## Finding the biaxial strain in the (110) plane that gives Hf2SiSnO8 (I-4m2) the minimum direct gap we want

Here is how I looked for the biaxial strain in the (110) plane that brings the minimum direct gap of Hf2SiSnO8 (I-4m2) to 5.77 eV, within 0.02 eV. All runs used HSE06@PBE in GPAW. For the geometries, I used structures relaxed with r2SCAN. Runs are possible at -4.5, -3, -1.5 and 0 % and at no setting in between.

I started at 0 %, which gave 5.37 eV. Because the starting run was at the edge of the settings and fell short, the candidates narrowed to one side. Running -1.5 % gave 5.52 eV. Drawing a straight line through the last two results puts the target near -4.0 %, so I went to the closest setting, -4.5 %, and got 5.78 eV. This lands close enough to the target of 5.77 eV, and the search ended after three runs.